For Ta2C (CdI2 type), the task is to find the pressure at which the mean nearest-neighbour distance comes to 2.1679 Å, give or take 0.0009 Å. The runs were done with PBEsol in VASP. One thing to be aware of is that the setting cannot be varied freely. Runs are possible at 0, 3, 6 and 9 GPa and at no other values.

A first run at 0 GPa gives 2.1794 Å. The current result is too high, and pressure usually brings the atoms closer together. Putting those two together, the next setting to try was 6 GPa. It gave 2.1673 Å. That is close enough to 2.1679 Å, so no further runs were needed.